Using VASP with PBE, we search for the strain along [11-20] under uniaxial stress at which the transverse strain of AlGa5As2P4 (P3m1) equals 0.16 %, allowing 0.03 %. Runs can be performed at -1.6, -0.8, +0.8 and +1.6 %, but not at any intermediate setting.

Starting at -1.6 %, we obtain 0.32 %.

The value we have is too high, and a crystal that is stretched in one direction usually shrinks across it. This places the next run at -0.8 %, which returns 0.16 %.

This matches the target of 0.16 % within the tolerance, so the search ends.